**Searching crystals that contain oxygen for a target shear modulus**

Among 9 crystals that contain oxygen, I want one whose shear modulus is 101.27 GPa, within 3.00 GPa. I run MACE-MPA-0 in MACE, one candidate after another.

From previous calculations, the candidates have the following formation energies:

```
candidate  structure  formation energy (eV/atom)
LiPb2BiO6         R3                     -1.2439
Ti2GeSnO8       Cmm2                     -2.4495
MgZn3O4       P4/mmm                     -1.7840
Zn6CuO7          R3m                     -1.4133
HfSi2O6         C2/c                     -3.2030
Sn2SeO3         R-3m                     -1.2657
Sc2HfO5       Cmc2_1                     -3.7174
Y2SiSnO7          Cm                     -2.9680
HfO2          rutile                     -3.7127
```

My choice follows earlier results for crystals that contain oxygen, in which the shear modulus is mostly lower where the formation energy is higher. Starting with Sn2SeO3: 36.25 GPa. Too low a result was obtained, and the next candidate, HfO2, was picked for its lower formation energy of -3.7127 eV/atom. Its result is 103.38 GPa. This is the crystal I was looking for.